**Tuning the density of AlN (rock salt) by biaxial strain in the (111) plane**

At what biaxial strain in the (111) plane does AlN (rock salt) have a density of 4.15 g/cm³, within 0.01 g/cm³? Calculations with r2SCAN in VASP 6.6.1 answer this. The data cover the settings -2, -1, 0, +1 and +2 % and no others.

At +2 %, the starting point, the result is 4.00 g/cm³. So far the result is too low, and stretching a crystal usually lowers its density. The search therefore moves to 0 %, which gives 4.15 g/cm³. Here the result is close enough to 4.15 g/cm³ to fall within the tolerance, which ends the search.